Which of 12 crystals that contain aluminium has a Young's modulus of 177 GPa, within 10 GPa? This is answered by calculating the Young's modulus of one candidate at a time, with PBE in VASP.

Listed below is the formation energy for each candidate, known from calculations carried out earlier.

```
candidate,structure,formation energy (eV/atom)
InAlN2,Pmn2_1,-0.585
AlSb,wurtzite,-0.159
AlCo2Mo,P4/mmm,-0.297
NbAlRu2,Heusler,-0.653
Sc3AlN4,R-3m,-1.687
ScAlIn2N4,P3m1,-0.640
TaAl,R-3m,-0.074
Al2Ga2Sb3As,Pm,-0.209
Al2SbAs,R3m,-0.287
Al4GaAsP4,Cm,-0.562
Sc2AlN3,I-4m2,-1.462
ScAl3In2N6,P3m1,-0.838
```

Among crystals that contain aluminium, earlier results suggest that the Young's modulus mostly falls as the formation energy rises. The search uses this to choose the next candidate.

The first candidate is TaAl, and its Young's modulus comes out as 107 GPa. To bring the result up, the search picks a crystal with a lower formation energy: Al4GaAsP4 (-0.562 eV/atom). It gives 116 GPa. The last result is too low, so a crystal with a lower formation energy is next: ScAl3In2N6, whose formation energy is -0.838 eV/atom. It gives 173 GPa. It matches the target of 177 GPa, so the search ends here.